The search covers 11 crystals of four elements. Band gap is calculated successively with PBE in SIESTA 5.4.2 until a value within 0.10 eV of 0.45 eV is found. The table lists the formation energy of every candidate, taken from earlier calculations.

| candidate | formation energy (eV/atom) |
|---|---|
| MgSc4ZnO8 (F-43m) | -3.1848 |
| Al6Sb3As2P (P31m) | -0.3019 |
| Sr2AlCdBi4 (I-4m2) | -0.4604 |
| SrHfSb2Te2 (P4mm) | -0.7671 |
| Y3AlGa2N6 (Cm) | -1.2169 |
| MgZn4CdO6 (P2/m) | -1.5732 |
| AlNiPtAs (Pmn2_1) | -0.4575 |
| La6ZnAlC2 (P4/mmm) | -0.1328 |
| AlGaPN (R3m) | -0.4464 |
| Ca2ZrSnO6 (Fm-3m) | -2.6327 |
| Cs2SnI4Br2 (Imm2) | -1.3006 |

Earlier results for crystals of four elements show that those with a higher formation energy mostly have a smaller band gap. This guides the choice of candidates.

The search starts with MgZn4CdO6, which gives 0.69 eV. The value is too high. Cs2SnI4Br2, whose formation energy is higher at -1.3006 eV/atom, is calculated next and gives 0.44 eV. This crystal is the one that was looked for.